# Screening crystals with the fluorite structure by minimum optical phonon frequency

One at a time, candidates from 12 crystals with the fluorite structure are calculated with PBEsol in SIESTA 5.4.2 until one shows a minimum optical phonon frequency of 1104 cm⁻¹, within 40 cm⁻¹.

Previous calculations provide the mean nearest-neighbour distance for all candidates.

<table>
<tr><th>candidate</th><th>mean nearest-neighbour distance (Å)</th></tr>
<tr><td>TiH2</td><td>1.90</td></tr>
<tr><td>ZrS2</td><td>2.68</td></tr>
<tr><td>AuSn2</td><td>2.91</td></tr>
<tr><td>PtSn2</td><td>2.80</td></tr>
<tr><td>ZnIn2</td><td>2.82</td></tr>
<tr><td>NbH2</td><td>1.96</td></tr>
<tr><td>NiSi2</td><td>2.34</td></tr>
<tr><td>AuSb2</td><td>2.96</td></tr>
<tr><td>RuSi2</td><td>2.45</td></tr>
<tr><td>LuH2</td><td>2.15</td></tr>
<tr><td>NiCu2</td><td>2.33</td></tr>
<tr><td>ZrH2</td><td>2.06</td></tr>
</table>

The choice of candidates rests on earlier results for crystals with the fluorite structure: in these, a larger mean nearest-neighbour distance usually comes with a lower minimum optical phonon frequency.

The calculation for the first candidate, NiCu2, yields 206 cm⁻¹. This is too low, so a crystal with a smaller mean nearest-neighbour distance comes next: TiH2, with a mean nearest-neighbour distance of 1.90 Å. It gives 1170 cm⁻¹. By a linear estimate, a mean nearest-neighbour distance of about 1.93 Å should meet the target. Among the remaining crystals, NbH2 lies nearest with 1.96 Å. Its result is 1122 cm⁻¹. This meets the target: NbH2 gives 1122 cm⁻¹, close enough to 1104 cm⁻¹.